The aim is to find the biaxial strain in the (100) plane at which HfNb2VN4 (P2/m) has a strain normal to the plane of 1.474 %, within 0.200 %. Each run is an r2SCAN calculation in VASP. Runs are possible at -1.6, -0.8, +0.8 and +1.6 % only.

The first run, at +0.8 %, gives -0.801 %.

A crystal that is stretched in a plane usually gets thinner across it. With the value too low, -1.6 % is the next setting, and it yields 1.804 %.

Since the results at -1.6 % and +0.8 % bracket the target, a run at -0.8 %, between them, comes next. It yields 0.888 %.

No setting meets the tolerance. -1.6 % and -0.8 % are neighbours and bracket the target of 1.474 %, but neither result is close enough. The closest is -1.6 %, with 1.804 %. Linear interpolation between the two reaches 1.474 % at about -1.31 %.